We vary the thickness of a hydrogen-capped film with (001) faces for Si (diamond). The goal is an electron affinity of 3.575 eV, within 0.030 eV. The calculations use LDA in SIESTA. Settings in between cannot be run. The allowed settings are 5.4, 10.9, 16.3 and 21.8 Å.

At 21.8 Å, the first run gives 4.191 eV. The first run used the setting at one end of the range, and its result was too high. Only settings on one side of it are left. The next run uses 10.9 Å. It gives 4.020 eV. The last step went the right way but not far enough. So we go further, to 5.4 Å. It gives 3.568 eV. The tolerance is met. The search took three runs in total.